**A crystal with the wanted elastic constant C13, picked from crystals of four elements**

This search goes through 14 crystals of four elements looking for an elastic constant C13 of 162 GPa (tolerance 6 GPa). Each candidate is calculated on its own, using PET-OMat-S in UPET 0.3.1. For a start, here is the mean nearest-neighbour distance of each candidate from earlier calculations.

| candidate | structure | mean nearest-neighbour distance (Å) |
|---|---|---|
| AlIn6As2P5 | R3m | 2.5610 |
| Fe2Ni2Pt5Si | P4/mmm | 2.6238 |
| TiMoHN | R3m | 2.0951 |
| Li2CdGeTe4 | I-42m | 2.6925 |
| SrHfSb2Te2 | P4mm | 3.0864 |
| La2FeCoSi2 | P-4m2 | 2.5673 |
| ZnSiAsP | R3m | 2.3525 |
| InTlCo2Cu2 | P-6m2 | 2.5489 |
| CoNi4AgSn2 | R3m | 2.5481 |
| Sm2AgAuSb4 | P-4m2 | 3.0303 |
| AlGa2As2P | I-4m2 | 2.4409 |
| Al2GaSbAs2 | P3m1 | 2.5175 |
| CoPt2IrSi8 | R3m | 2.4011 |
| TiTaNb2N4 | P4mm | 2.1889 |

For crystals of four elements, past results show mean nearest-neighbour distance and elastic constant C13 mostly moving in opposite directions: a larger mean nearest-neighbour distance, a lower elastic constant C13. That steers the search. First candidate: AlGa2As2P, with an elastic constant C13 of 47 GPa. Below target. Next is TiMoHN, with a smaller mean nearest-neighbour distance (2.0951 Å). Result: 189 GPa. From a straight line through the last two results, we'd want a mean nearest-neighbour distance near 2.1609 Å. TiTaNb2N4 comes nearest (2.1889 Å) and gives 161 GPa. This one fits 162 GPa within the tolerance, so the search ends here after three runs.